Which of 13 crystals that contain mercury has an effective hole mass of 0.78 mₑ, within 0.02 mₑ? The effective hole mass is calculated for one candidate at a time, with GLLB-SC in GPAW 26.7.0. The geometries were taken from an earlier relaxation with PBE.

The following table lists the candidates together with their band gap, taken from earlier calculations.

```
candidate	band gap (eV)
MgHg3SeS3 (Pm)	0.7
ZnCdHgTe3 (Imm2)	0.5
Be3HgS4 (P3m1)	2.0
HgSe (P3_221)	2.0
MgHgS2 (R3m)	1.8
Zn7HgS8 (Pm)	2.6
Zn7HgS8 (P3m1)	2.8
Cd3HgS4 (P3m1)	1.4
Cu2HgI4 (I-42m)	1.7
Mg2CdHgTe4 (Cm)	1.8
Cd3HgSe2S2 (Pm)	1.0
HgPbS2 (R3m)	1.4
Zn5Hg3S8 (P3m1)	1.3
```

A trend known from earlier results for crystals that contain mercury was used: a larger band gap mostly goes with a larger effective hole mass.

The calculation for the first candidate, MgHgS2, yields 0.41 mₑ. The last value lies below the target. Moving to a larger band gap, Be3HgS4 (2.0 eV) is calculated, and 0.79 mₑ is obtained. The target of 0.78 mₑ is matched within the tolerance by this crystal, and the search was closed after two runs.